Which of 10 crystals that contain germanium has a maximum zone-centre phonon frequency without LO shift of 238.7 cm⁻¹, within 10.0 cm⁻¹? The maximum zone-centre phonon frequency without LO shift is calculated with SevenNet-l3i5 in SevenNet, one candidate at a time. The candidates and their volumes per atom, known from earlier runs:

| candidate | volume per atom (Å³) |
|---|---|
| VAlGe (Fdd2) | 14.558 |
| PdPtSiGe (Pmn2_1) | 16.083 |
| CdGeP2 (I-42d) | 23.174 |
| Cd2Ge2TeS3 (Pmmm) | 22.388 |
| HfTiGe2 (P2_1/m) | 17.399 |
| ZnCdGeSnO6 (R3) | 11.918 |
| Si2Ge3SnN8 (Pm) | 12.595 |
| CoNiRuGe6 (P3m1) | 15.692 |
| Mg2ZnGeO4 (P4mm) | 12.275 |
| VGeSn (Fdd2) | 17.834 |

In earlier results for crystals that contain germanium, a lower maximum zone-centre phonon frequency without LO shift was mostly found together with a larger volume per atom. This steers the choice.

Started with VGeSn. Its maximum zone-centre phonon frequency without LO shift comes out at 272.7 cm⁻¹.

That is above the target. Moved to a larger volume per atom with Cd2Ge2TeS3, at 22.388 Å³. Result: 240.0 cm⁻¹.

This crystal meets the target of 238.7 cm⁻¹. Search ended after two runs.